**Locating the pressure at which Mo3Sb7 (Im-3m) attains a given volume per atom**

The aim was to find the pressure for which Mo3Sb7 (Im-3m) has a volume per atom of 22.126 Å³, to a tolerance of 0.040 Å³. Calculations were carried out with PBE in VASP. Runs are available at 0, 1, 2, 3 and 4 GPa and at no other settings.

The first calculation, at 0 GPa, gave 22.526 Å³. The value obtained so far was too high. Since pressure lowers the volume per atom, the next run used 2 GPa, which gave 22.130 Å³. With this value inside the tolerance, the search was concluded.